Which of 12 crystals of space group P4/mmm that contain oxygen has an elastic constant C11 of 236.91 GPa, within 5.00 GPa? Candidates are calculated one at a time, using PBEsol in GPAW. Earlier calculations give the formation energy of each candidate:

\begin{tabular}{lr}
\hline
candidate & formation energy (eV/atom) \\
\hline
BaPdO2 & -1.58 \\
KLaSn2O6 & -2.22 \\
CuPbO2 & -0.73 \\
Sr2ZrHfO6 & -3.36 \\
BaZrSeO2 & -2.55 \\
Ba2ZrHfO6 & -3.39 \\
ScAlIn2O6 & -1.85 \\
CdCuO2 & -0.62 \\
CaZrSeO2 & -2.54 \\
LaYAl2O6 & -3.32 \\
SrZrSeO2 & -2.59 \\
Mg2ZnCdO4 & -1.89 \\
\hline
\end{tabular}

Among crystals of space group P4/mmm that contain oxygen, a higher formation energy mostly goes with a lower elastic constant C11. Earlier results show this. The choice of candidate follows it.

The search starts with KLaSn2O6. The result is 297.41 GPa.

The result exceeds the target. So the search moves to a higher formation energy, picking CuPbO2 (−0.73 eV/atom). The result is 248.65 GPa.

That is too high. The next candidate has a higher formation energy: CdCuO2, at −0.62 eV/atom. It gives 219.71 GPa.

The search is complete, with three runs made in total. It did not find the wanted crystal. Its formation energy should be between −0.73 eV/atom and −0.62 eV/atom, judging by the results and the search rule. The untried candidates all lie outside that range. CuPbO2's result of 248.65 GPa was the closest.